Searching crystals that contain strontium for a given formation energy

There are 13 candidates, all crystals that contain strontium. The goal is a formation energy of -2.131 eV/atom, with a tolerance of 0.100 eV/atom. Calculations use r2SCAN in the unnamed code, one crystal at a time. Known values of the volume per atom, from earlier calculations, are as follows:

```
candidate                  volume per atom (Å³)
SrHfO3 (Pnma)                              13.7
SrZn2Ge2 (I4/mmm)                          20.3
SrZnCuGe2 (I-4m2)                          19.2
Ba2SrZr2SnO9 (Cmmm)                        14.4
SrGa2Ge2O8 (P-3)                           15.2
SrSnO3 (P6_3mc)                            16.5
Sr2As (I4/mmm)                             32.7
Sr2Zn3As2O2 (I4/mmm)                       17.6
SrGeSe3 (R32)                              27.9
SrMgO2 (P4/mmm)                            14.0
BaSrTiNbO6 (P4/nmm)                        12.9
RbSrCO3F (P-6m2)                           16.6
SrSnO3 (cubic perovskite)                  13.4
```

Among crystals that contain strontium, a larger volume per atom mostly goes with a higher formation energy. Earlier results show this. The choice of candidate follows it.

The first candidate is SrZn2Ge2. Its formation energy comes out at -0.419 eV/atom.

The value lies above the target. A candidate with a smaller volume per atom is needed. BaSrTiNbO6, at 12.9 Å³, gives -3.280 eV/atom.

A straight line through the last two results points to a volume per atom of roughly 15.9 Å³. Among those left, SrSnO3 (P6_3mc) is nearest with 16.5 Å³. Its result is -2.200 eV/atom.

This is the crystal sought. The search ends.